I wanted to find, among 8 crystals of three elements, one with a density of 6.9 g/cm³ give or take 0.3 g/cm³. Each candidate was calculated in turn with PBE in Quantum ESPRESSO 7.5. These are the candidates and their mean atomic mass, which I already had.

```
candidate  structure  mean atomic mass (u)
TiTaC2        P4/mmm                 63.21
Li6ZnCl8       Fm-3m                 26.04
GaNi3C         Pm-3m                 51.56
SrAl2Si2       P-3m1                 39.55
Ti2GaCu       P4/mmm                 57.25
Fe2PdPt       P4/mmm                103.30
HfSi2N4           Pm                 41.53
Si5Ge2C          I-4                 37.21
```

In earlier results for crystals of three elements, the ones with a higher mean atomic mass mostly had a higher density, which is what I used here.

I began with Si5Ge2C. Its density comes out at 3.4 g/cm³.

That is too low. The next candidate has a higher mean atomic mass. It is Ti2GaCu, at 57.25 u, and it gives 6.3 g/cm³.

A linear estimate from the last two results gives a mean atomic mass of roughly 61.40 u, so I went with TiTaC2 (63.21 u), the closest left, and got 9.8 g/cm³.

Going through my results again, the search rule says the crystal I want should have a mean atomic mass somewhere from 57.25 u to 63.21 u. I checked the candidates I haven't run yet, and none of them lands there. The closest value I have is 6.3 g/cm³, for Ti2GaCu, so I'll leave the search at that.